Finding the biaxial strain in the (0001) plane at which Al2Cu (P-3m1) reaches a target strain normal to the plane

The task is to tune the biaxial strain in the (0001) plane for Al2Cu (P-3m1) until its strain normal to the plane is 1.0 %, give or take 0.1 %. Each run is an r2SCAN calculation in VASP. The available settings are -2, -1, +1 and +2 %. No other values can be run.

We start at +2 %. The result is -0.9 %. The value so far is too low. Since a crystal that is stretched in a plane usually gets thinner across it, the next setting is -1 %. It gives 0.5 %. The last two runs define a straight line. It meets the target at roughly -2.1 %. At -2 %, the nearest setting, we get 1.0 %. The result lies within the tolerance, so the search is over.